The aim is the biaxial strain in the (0001) plane giving AlGa3O6 (R3) a density of 5.927 g/cm³, within 0.010 g/cm³, found by PET-OMAD-S calculations in UPET. Results are available solely for -2, -1, 0, +1 and +2 %.

Run one, at -2 %, gives 6.000 g/cm³.

The value so far is too high. Since stretching a crystal usually lowers its density, the next run uses 0 %, which gives 5.853 g/cm³.

A linear estimate places the target at about -1.0 %. The run at the nearest setting, -1 %, yields 5.928 g/cm³.

The target of 5.927 g/cm³ is thus met within the tolerance.